**Which pressure gives Ir (hcp) the wanted density**

LDA calculations in VASP are used to find the pressure that gives Ir (hcp) a density of 23.37 g/cm³. A result within 0.05 g/cm³ counts as a match. No setting other than 0, 5, 10, 15 and 20 GPa is open for a run.

The first run, at 5 GPa, gives 23.01 g/cm³. The value so far is too low. It is known that pressure raises the density. The next setting is therefore 15 GPa. It gives 23.52 g/cm³. The last two points, joined by a straight line, meet the target at about 12.1 GPa. The closest setting on offer is 10 GPa. There the value is 23.27 g/cm³. 10 GPa and 15 GPa are neighbouring settings. The target of 23.37 g/cm³ lies between their results. Neither result is within the tolerance. The closer one is 10 GPa, with 23.27 g/cm³. A straight line between the two results reaches 23.37 g/cm³ at about 12.0 GPa.